The question is which of 13 films with (11-20) faces that contain arsenic has an ionisation energy of 5.31 eV, within 0.02 eV. The ionisation energy is calculated for one candidate at a time with r2SCAN in the unnamed plane-wave code. Before these calculations, all structures were relaxed with PBEsol.

The following table shows the band gap of the candidates, as obtained in earlier calculations.

```
candidate        crystal structure   film  band gap (eV)
GaAlAs2(11-20)                 R3m  6.0 Å           0.48
GaInAs2(11-20)                 R3m  6.2 Å           0.53
In2AsP(11-20)                  R3m  6.3 Å           0.73
Ga2SbAs(11-20)                 R3m  6.3 Å           0.27
Ga3AlAs4(11-20)                R3m  8.0 Å           1.29
In5As3P2(11-20)                R3m  8.5 Å           1.37
In4As2PN(11-20)                R3m  4.1 Å           1.88
Ga2AsN(11-20)                  R3m  5.4 Å           0.63
RbCd4As3(11-20)               R-3m  8.9 Å           0.42
AlInAs2(11-20)                 R3m  6.2 Å           0.62
Ga4InAs5(11-20)                R3m  6.1 Å           0.49
In5As3N2(11-20)                R3m  7.9 Å           0.59
MgSnAs2(11-20)                 R3m  6.4 Å           0.16
```

Earlier results for films with (11-20) faces that contain arsenic show that those with a larger band gap mostly have a higher ionisation energy. This guides the choice of the next candidate.

First candidate: Ga2AsN(11-20), with an ionisation energy of 5.13 eV. Since the value is too low, a larger band gap is needed. In2AsP(11-20) has 0.73 eV and gives 5.25 eV. Too low, so I pick Ga3AlAs4(11-20), whose band gap is larger at 1.29 eV. Its result is 5.32 eV. The search is complete after three runs, since this crystal is the one that was looked for.